Selection of a crystal from crystals of space group P4/mmm that contain oxygen for a set maximum zone-centre phonon frequency without LO shift

A search was made among 10 crystals of space group P4/mmm that contain oxygen for a maximum zone-centre phonon frequency without LO shift of 606 cm⁻¹, within 9 cm⁻¹, with each candidate calculated in turn using PET-OMat-S in UPET. Values of the bulk modulus for each candidate were available from earlier calculations and are listed in the following table.

```
candidate,bulk modulus (GPa)
Sr2NbVO6,150.99
RbYCr2O6,150.17
Ba2HfMnO6,137.44
SrCoNO2,110.48
Ca3FeCu2O6,111.15
La2AlCoO6,177.22
SrTaSeO2,114.63
CrMoO6,115.09
La3MnAl2O9,170.87
Sr2ZnOsO6,115.71
```

Earlier work on crystals of space group P4/mmm that contain oxygen had shown a general tendency for a higher bulk modulus to accompany a higher maximum zone-centre phonon frequency without LO shift, and the search followed this tendency. The first calculation, for La3MnAl2O9, yielded 692 cm⁻¹. As the value exceeded the target, the next candidate was RbYCr2O6, whose bulk modulus was lower at 150.17 GPa. The result was 606 cm⁻¹. With this result the search was complete, as the crystal met the target.